# Finding the share of As replaced by P at which TaAs (I4_1md) has a given mean nearest-neighbour distance

Find the share of As replaced by P for which the mean nearest-neighbour distance of TaAs (I4_1md) equals 2.562 Å, within 0.004 Å. The calculations use PBE and run in the unnamed code. A calculation is possible at 0, 25, 50, 75 and 100 %, but at no other setting.

The first setting is 0 %. The value there is 2.621 Å.

Since the first run sits at the end of the range and gives a value that is too high, only one direction is open. We try 50 %. This gives 2.561 Å. The result lies within the tolerance. We are done after two runs.